## Screening crystals that contain germanium for a given elastic constant C44

The question is which of 13 crystals that contain germanium has an elastic constant C44 within 8.0 GPa of 75.0 GPa. Calculations with r2SCAN in VASP 6.6.1 are made for one candidate after another.

The candidates are listed below together with their volume per atom. Each value is taken from earlier calculations.

| candidate | structure | volume per atom (Å³) |
|---|---|---|
| CdGeN2 | I-42d | 13.134 |
| BaGeF6 | R-3m | 13.771 |
| Ge2TeS | P4/mmm | 23.395 |
| MgGeN2 | R3m | 11.937 |
| TiGeO4 | F-43m | 22.946 |
| ZrPtGe | half-Heusler | 19.584 |
| Ge2SiN4 | spinel | 9.355 |
| HfGeO4 | P-42_1m | 10.878 |
| CsGeBr3 | cubic perovskite | 33.849 |
| InGe | zinc blende | 28.976 |
| GeSn | rock salt | 23.596 |
| GeC | zinc blende | 11.940 |
| MnCo2Ge | Heusler | 11.497 |

Earlier results for crystals that contain germanium point to a relation between volume per atom and elastic constant C44. A larger volume per atom mostly comes with a lower elastic constant C44. The search is guided by this relation. The search starts with Ge2TeS, which gives 27.8 GPa. Since the result is too low, ZrPtGe is chosen next for its smaller volume per atom of 19.584 Å³. It yields 79.9 GPa. With this result, the target of 75.0 GPa is met within the tolerance. The crystal sought has thus been found.